Target: a density of 6.399 g/cm³ (tolerance 0.009 g/cm³) for CaCoNiGe2 (I-4m2), to be reached by adjusting the biaxial strain in the (001) plane. Method PBEsol, code unnamed. The available settings are -3, -2, -1 and 0 %, and runs at any other setting are not possible.

At -2 %, the result is 6.463 g/cm³. Value too high. The correction follows from the fact that stretching a crystal usually lowers its density, so -1 % is run next and gives 6.404 g/cm³. This is within the tolerance, and the search ends after two runs.